Selecting among films with (11-20) faces by surface energy

Calculations with PBE in GPAW 26.7.0 are used to find, among 12 films with (11-20) faces, one whose surface energy is 0.73 J/m² within 0.08 J/m². Candidates are taken one at a time.

Values of the mean nearest-neighbour distance for all candidates, obtained in earlier calculations, are collected in the table below.

| candidate | crystal structure | film | mean nearest-neighbour distance (Å) |
|---|---|---|---|
| WSiN2(11-20) | P3m1 | 4.3 Å | 1.85 |
| AlIn2As3(11-20) | P3m1 | 6.4 Å | 2.56 |
| YAl3N4(11-20) | P3m1 | 4.9 Å | 1.90 |
| MgCd2Te3(11-20) | P3m1 | 4.6 Å | 2.76 |
| AlAs(11-20) | wurtzite | 8.1 Å | 2.45 |
| ZrRuN2(11-20) | R-3m | 5.0 Å | 2.13 |
| In2AsP(11-20) | P3m1 | 6.4 Å | 2.58 |
| Al3As2P(11-20) | P3m1 | 7.9 Å | 2.41 |
| Zn3Te2Se(11-20) | P3m1 | 8.5 Å | 2.53 |
| GeTe(11-20) | R3m | 8.5 Å | 2.81 |
| CsKBr2(11-20) | R-3m | 5.0 Å | 3.24 |
| TiSiC2(11-20) | P6_3mc | 8.0 Å | 1.89 |

In earlier results for films with (11-20) faces, a lower surface energy was mostly found where the mean nearest-neighbour distance was larger. This relation, limited to films with (11-20) faces, is used to select candidates.

For WSiN2(11-20), the first candidate, the surface energy comes out at 2.08 J/m². The result is above the target, which points to a crystal with a larger mean nearest-neighbour distance. Zn3Te2Se(11-20), whose mean nearest-neighbour distance is 2.53 Å, gives 0.22 J/m². A linear estimate based on the last two results puts the required mean nearest-neighbour distance at about 2.34 Å. The nearest candidate left is Al3As2P(11-20), with 2.41 Å, and the calculation gives 0.74 J/m². The crystal sought has therefore been found, after three runs.